Determination of the thickness of a film with (110) faces at which GaAs (zinc blende) reaches a specified band gap

This entry records the search for the thickness of a film with (110) faces at which the band gap of GaAs (zinc blende) reaches 0.881 eV, within 0.010 eV. Each run is a PBE+D3(BJ) calculation performed in VASP 6.6.1. The calculations start from structures that had already been relaxed at the PBEsol level. Calculations are available only at the following settings: 4, 8, 12.1 and 16.1 Å.

The first run, at 4 Å, gives 1.513 eV. At the extreme setting used first, the value was too high. This leaves only the settings on one side to be tried. The run at 12.1 Å gives 0.885 eV. This lies within the tolerance around the target of 0.881 eV, and the search ends after two runs.